The aim is to find the share of Sc replaced by Ga at which Sc2O3 (R-3c) has a mean nearest-neighbour distance of 2.0776 Å within 0.0060 Å, using PBE calculations in VASP. Runs are available only at 0, 25, 50, 75 and 100 %.

The first run, at 25 %, gives 2.0285 Å.

The result is below the target. To learn the direction, a run at 75 % follows, which gives 1.9667 Å.

Reversing direction, the run at 0 % gives 2.0790 Å.

This is within the tolerance, and the search ends.

By interpolation between runs, a value of exactly 2.0776 Å corresponds to about 0.7 %.